### Matching a target band gap within crystals that contain gallium

This entry records a search among 12 crystals that contain gallium for a band gap of 2.913 eV, within 0.100 eV. I run PBE in VASP for one candidate at a time. I used structures relaxed with PBEsol as input for these calculations.

The candidates and their mean atomic masses, which are already known:

```
candidate	mean atomic mass (u)
MgZnGa4O8 (F-43m)	35.47
SrGa2CdPd (P4/nmm)	89.18
Ba2YGaS5 (Cmc2_1)	65.95
ScGaN2 (P3m1)	35.67
Hf5GaSn3 (P6_3/mcm)	146.48
GaAlAs2 (F-43m)	61.64
Zr3Ga2 (P4/mbm)	82.62
ScGaO3 (R32)	32.54
GaCuS2 (P4/mmm)	49.35
GaCuW2O8 (C2/c)	52.41
Al2GaIn3As4P2 (P1)	69.15
GaAlN2 (Pmc2_1)	31.18
```

I rely on a trend seen in earlier results for crystals that contain gallium: those with a higher mean atomic mass mostly have a smaller band gap. I start with GaAlN2, which gives 3.029 eV. Too high, so I move to a higher mean atomic mass and pick ScGaO3 (32.54 u). The result is 3.970 eV. Against the rule of thumb, ScGaO3 takes the value further from the target. So the mean atomic mass is not the only factor, and the search continues. To bring the value down I go to a higher mean atomic mass: GaAlAs2 at 61.64 u gives 0.823 eV. Drawing a straight line through the two most recent results, the target corresponds to a mean atomic mass of roughly 42.31 u. Of the candidates left, ScGaN2 (35.67 u) is nearest, and its result is 2.467 eV. That is too low, so I take a crystal with a lower mean atomic mass: MgZnGa4O8, with 35.47 u. It gives 2.906 eV. The result is close enough to 2.913 eV, which makes this the crystal I was after.